This search targets a band gap of 1.64 eV, within 0.01 eV, for Zn2GaCuTe4 (I-42m). The variable is the biaxial strain in the (100) plane, and HSE06 calculations in the unnamed plane-wave code supply each value. Runs are available at -1.6, -0.8, 0, +0.8 and +1.6 % and at no other settings.

A first run at -0.8 % returns 1.70 eV. The first value is too high, but the way down is not yet clear. A run at 0 % gives 1.68 eV. The two most recent runs define a straight line that meets the target at about +1.60 %. The run at +1.6 %, the nearest available setting, gives 1.55 eV. A straight line through the last two runs reaches the target at about +0.49 %. The nearest available setting is +0.8 %, and it gives 1.64 eV. With this result inside the tolerance, the search concludes.